**Searching crystals that contain beryllium for a chosen Grüneisen parameter**

Using PBEsol in Quantum ESPRESSO 7.5, we calculate the Grüneisen parameter of 15 crystals that contain beryllium one at a time until one reaches 1.13, within 0.04. The bulk modulus of every candidate is already known from earlier calculations and is collected below.

```
candidate	structure	bulk modulus (GPa)
BeTe	zinc blende	61.1
TiBe	CsCl type	131.9
ZnBe2Cu3	P-3m1	151.7
Be5Co	F-43m	154.7
ZnBeSe2	P-4m2	72.5
Be3CdTe4	P-43m	55.0
Be4Te3S	P-43m	67.6
BeRh	CsCl type	229.5
BeCdTeSe	Pmm2	56.0
BeCu	CsCl type	159.3
Be2C	antifluorite	207.3
ZnBe3Se4	P-43m	76.1
Be4TeS3	P-43m	84.7
Be2TeSe	P-4m2	69.1
BeF2	P3_121	15.8
```

The choice of candidates is guided by earlier results for crystals that contain beryllium, in which a higher bulk modulus usually came with a larger Grüneisen parameter.

A first calculation on Be4Te3S yields 0.89. This is too low, so a crystal with a higher bulk modulus is chosen next: Be4TeS3, with a bulk modulus of 84.7 GPa. It gives 0.88. Contrary to the expected tendency, Be4TeS3 lies further from the target. The bulk modulus alone does not decide the outcome, and we continue. Since the value is too low, we move to a crystal with a higher bulk modulus, namely TiBe at 131.9 GPa. Its result is 1.11. This crystal is therefore the one being looked for, and the search stops.